Finding the pressure that gives AlGa3B2N6 (Amm2) a chosen density

The task is to find the pressure at which the density of AlGa3B2N6 (Amm2) reaches 3.875 g/cm³, within 0.010 g/cm³. Calculations with rev-vdW-DF2 in VASP answer it. The search is limited to 0, 0.5, 1 and 2 GPa. Runs cannot be made at any other setting.

A first calculation at 0.5 GPa gives 3.815 g/cm³.

The value so far is too low. It is known that pressure raises the density. The next setting is therefore 1 GPa. It gives 3.873 g/cm³. Result at 1 GPa: 3.873 g/cm³. It meets the target. The search needed two runs.